## Finding the strain along [010] under uniaxial stress that gives FeCoNiPt (Pmmm) a target density

At which strain along [010] under uniaxial stress does the density of FeCoNiPt (Pmmm) reach 12.780 g/cm³, within 0.005 g/cm³? Calculations with PBEsol in GPAW answer this. Only the settings -1.5, -0.75, 0, +0.75 and +1.5 % are available for the runs, so the answer has to be one of these.

We start at 0 %. The result is 12.758 g/cm³. The value so far is too low. Since stretching a crystal usually lowers its density, the next setting to try is -0.75 %, which gives 12.782 g/cm³. That result is close enough to 12.780 g/cm³, and the search stops after two runs. An interpolation between the runs places exactly 12.780 g/cm³ at about -0.687 %.